A search by density among crystals of space group P-6m2

Calculations with LDA in the unnamed plane-wave code, one candidate at a time, should find which of 11 crystals of space group P-6m2 has a density of 8.706 g/cm³ within 0.200 g/cm³.

Each candidate comes with a known mean atomic mass, as listed below:

```
candidate   mean atomic mass (u)
Fe2SeS                     55.68
Y2GaP3                     56.74
La2GaInNi8                 77.66
SiGeO4                     27.45
ReMoS4                     68.40
Sc2CdSnO6                  41.70
Al2CdSnO6                  38.11
AlBAsN                     31.68
NbMoSe2S2                  68.49
AlB5N6                     13.76
In2CdGeO6                  51.07
```

Earlier results for crystals of space group P-6m2 show that those with a higher mean atomic mass mostly have a higher density, and this guides the choice of the next candidate.

For Sc2CdSnO6, the first candidate, the calculated density is 5.479 g/cm³. This is too low, so the next candidate has a higher mean atomic mass: NbMoSe2S2, with 68.49 u. It gives 6.054 g/cm³. Too low, so we pick a crystal with a higher mean atomic mass, namely La2GaInNi8 at 77.66 u. It yields 8.844 g/cm³. This value meets the target of 8.706 g/cm³, so the search has found its crystal.